At which pressure does the Fermi velocity of YCd3 (Fm-3m) come to 8.481 ×10⁵ m/s, within 0.010 ×10⁵ m/s? PBEsol calculations in VASP were used to find out. No runs could be made outside the settings 0, 1, 2, 3 and 4 GPa.

The first run, at 0 GPa, gave 8.371 ×10⁵ m/s.

The search started from an end setting, where the value was found to be too low. This left settings on one side only. 2 GPa followed and yielded 8.485 ×10⁵ m/s.

The run at 2 GPa gave 8.485 ×10⁵ m/s, which met the target of 8.481 ×10⁵ m/s. In total, two runs were needed.